The aim is to find the strain along a shortest lattice vector under uniaxial stress at which GaIn3Te4 (single layer) has a band gap of 1.580 eV, to within 0.010 eV. Each run uses rSCAN in GPAW 26.7.0. All structures had been relaxed with r2SCAN before these calculations. Calculations are available only at -1.5, -0.75, 0, +0.75 and +1.5 %.

At +0.75 %, the starting point, the result is 1.556 eV. The value is below the target, but the direction of change is not yet known. At -0.75 %, a second run gives 1.681 eV. The results at -0.75 % and +0.75 % bracket the target, so the next run is at 0 %, between them. It yields 1.620 eV. The target of 1.580 eV falls between the results of the neighbouring settings 0 % and +0.75 %. Both results lie outside the tolerance, so no setting is found. Of the two, +0.75 % comes closest, with 1.556 eV. Interpolating linearly gives about +0.47 %.